The task is to find the strain along [100] under uniaxial stress at which Li5TaO5 (C2/m) has a volume per atom of 9.994 Å³, within 0.008 Å³. I use PBE in VASP 6.6.1 for the calculations. I can only run the calculations at -0.75, 0, +0.75 and +1.5 %, so the answer must be picked from these settings.

Starting at 0 %, I obtain 9.949 Å³. The current result is too low. I use the fact that stretching a crystal usually gives it more volume to choose the side, and run +1.5 %. The result is 10.049 Å³. Drawing a straight line through the last two results, I expect the target near +0.68 %. I run the closest available setting, +0.75 %, and get 9.999 Å³. That is within the tolerance, which ends the search.